The exercise asked at which pressure the lattice parameter c of ZnSnO3 (R32) reached 14.02 Å, within 0.02 Å. Calculations with PBEsol in GPAW 26.7.0 were used to answer it. The available settings were 0, 5, 10 and 15 GPa, and no calculations were made between or beyond them.

The first run, at 0 GPa, gave 14.19 Å.
Given a value that was too high, and given that pressure usually shortens the lattice parameters, the search moved to 10 GPa. The calculation returned 13.86 Å.
A straight line through the last two runs reached the target at about 5.2 GPa. The nearest available setting was 5 GPa, which gave 14.02 Å.
The result was close enough to 14.02 Å, within the tolerance, and the search stopped here.